**How the strain normal to the plane of GaInAsN (R3m) depends on biaxial strain in the (11-20) plane: status of the search**

The aim of this search is the biaxial strain in the (11-20) plane that brings the strain normal to the plane of GaInAsN (R3m) to 3.23 % within 0.30 %. All runs use PBEsol in Quantum ESPRESSO. I can only run calculations at the following settings: -2, -1, +1 and +2 %.

My first calculation was at −1 %. The result is 1.77 %.
The value so far was too low. Since a crystal that is stretched in a plane usually gets thinner across it, I moved to −2 %, on the side this points to, and obtained 3.06 %.
Since this is within the tolerance, no further runs were needed.